Selecting among crystals of two elements by mean nearest-neighbour distance

Among 14 crystals of two elements, one with a mean nearest-neighbour distance of 1.976 Å, within 0.050 Å, is sought. Calculations use PBE in the unnamed code, one candidate per run.

Mean atomic mass is already known for each candidate:

\begin{tabular}{lrr}
\hline
candidate & structure & mean atomic mass (u) \\
\hline
GeC & zinc blende & 42.32 \\
Fe3Co & Cmmm & 56.62 \\
ZnTe & rock salt & 96.49 \\
TiCo & P4/nmm & 53.40 \\
CeO2 & rutile & 57.37 \\
La5Sn3 & P6\_3/mcm & 131.33 \\
GeC & P6\_3mc & 42.32 \\
Cr7W6 & R-3m & 112.85 \\
Sn7C & P-43m & 105.37 \\
SnSe2 & I-42d & 92.22 \\
AlSn & NiAs type & 72.85 \\
BaS & rock salt & 84.70 \\
YSn3 & Cu3Au type & 111.26 \\
Fe3Se4 & C2/m & 69.06 \\
\hline
\end{tabular}

Among crystals of two elements, a higher mean atomic mass has mostly gone with a larger mean nearest-neighbour distance in earlier results. The search uses this to choose candidates.

The search starts with CeO2: mean nearest-neighbour distance is 2.268 Å. The value is too high. GeC (zinc blende), whose mean atomic mass is lower at 42.32 u, gives 1.995 Å. That meets the target within the tolerance. This crystal is the one sought, and the search ends here.